**Finding the pressure that gives NiSbS3 (C2/m) a target density**

At which pressure does the density of NiSbS3 (C2/m) come to 4.84 g/cm³, within 0.01 g/cm³? To answer this, rVV10 calculations are run in the unnamed plane-wave code at several settings. No run can be made at settings other than 0, 1.5, 3 and 4.5 GPa.

At 0 GPa, the first calculation gives 4.54 g/cm³.

Because pressure raises the density, and the value so far is too low, the workflow moves to 3 GPa. This run gives 4.75 g/cm³.

The last two results define a straight line that reaches the target at about 4.3 GPa. Since the closest setting available is 4.5 GPa, the next run uses it and gives 4.84 g/cm³.

That is close enough to the target of 4.84 g/cm³, and the search stops after three runs.